Using VASP at the PBE+D3(BJ) level, I search for the share of In replaced by Al that brings the density of GaIn2Se2S (Cm) to 4.87 g/cm³, with a tolerance of 0.06 g/cm³. I could only run calculations at 0, 25, 50, 75 and 100 %, so the answer is restricted to these settings.

My first run, at 0 %, gives 5.05 g/cm³. I began at an extreme of the setting range and obtained a value above the target. That left settings on one side only, and I continued with 50 %, which yielded 4.45 g/cm³. A linear estimate from the last two points gives about 15 %. I therefore run at 25 %, the nearest available setting, and get 4.76 g/cm³. No setting met the target. The target of 4.87 g/cm³ lies between the results for 0 % and 25 %, which are neighbouring settings, but neither result is within the tolerance. The closest is 25 %, with 4.76 g/cm³. A linear interpolation between the two suggests the target would be reached at about 16 %.

All calculations described above appear in the following table, in the order they were made.

| share replaced (%) | density (g/cm³) |
|---|---|
| 0 | 5.05 |
| 50 | 4.45 |
| 25 | 4.76 |